This search aims to find which of 13 crystals of space group P-6m2 that contain nitrogen reaches a formation energy of −1.731 eV/atom, to within 0.070 eV/atom. The calculations use PET-MAD-S 1.6+D3(BJ) in UPET 0.3.1, one crystal after another.

Each candidate's mean nearest-neighbour distance has been calculated before, and those values are collected below.

```json
[
  {"candidate": "Al2PN", "mean nearest-neighbour distance (Å)": 2.09},
  {"candidate": "Be2GaN2Cl", "mean nearest-neighbour distance (Å)": 1.89},
  {"candidate": "AlBN2", "mean nearest-neighbour distance (Å)": 1.65},
  {"candidate": "Al4B4SbAs3N4", "mean nearest-neighbour distance (Å)": 1.89},
  {"candidate": "B2PN", "mean nearest-neighbour distance (Å)": 1.68},
  {"candidate": "Be2InN2Cl", "mean nearest-neighbour distance (Å)": 1.96},
  {"candidate": "MgZnNF", "mean nearest-neighbour distance (Å)": 2.02},
  {"candidate": "ScAlN2", "mean nearest-neighbour distance (Å)": 2.03},
  {"candidate": "B4PN3", "mean nearest-neighbour distance (Å)": 1.57},
  {"candidate": "GaBN2", "mean nearest-neighbour distance (Å)": 1.69},
  {"candidate": "Al4B4Sb3AsN4", "mean nearest-neighbour distance (Å)": 1.94},
  {"candidate": "Sc3GaN4", "mean nearest-neighbour distance (Å)": 2.10},
  {"candidate": "LuBe2N2Cl", "mean nearest-neighbour distance (Å)": 1.97}
]
```

In earlier calculations on crystals of space group P-6m2 that contain nitrogen, a larger mean nearest-neighbour distance has mostly been accompanied by a lower formation energy, which gives the search a sensible direction. First in line is Al4B4Sb3AsN4, with a calculated formation energy of 0.123 eV/atom. Since the value is above the target, the search moves to a crystal with a larger mean nearest-neighbour distance, namely Al2PN (2.09 Å), which gives −0.022 eV/atom. That is too high, so the next candidate should have a larger mean nearest-neighbour distance: Sc3GaN4, with 2.10 Å. It gives −1.697 eV/atom. That is within the tolerance, so this crystal is the one the search was looking for, found after three runs.